At what pressure does Cu4AgAs3S4 (Pm) reach a lattice parameter b of 3.8451 Å, to within 0.0080 Å? Calculations with PBE in CP2K 2026.2 answer this. Any answer must be taken from the settings that can actually be run, which are 0, 2, 4 and 8 GPa.

Starting at 0 GPa, the result is 3.8782 Å. So far the result is too high, and we know that pressure usually shortens the lattice parameters. That points to 4 GPa as the next setting. It gives 3.7872 Å. A straight line through the last two runs reaches the target at about 1.5 GPa. The nearest available setting is 2 GPa, which gives 3.8468 Å. That is within the tolerance, and the search is complete.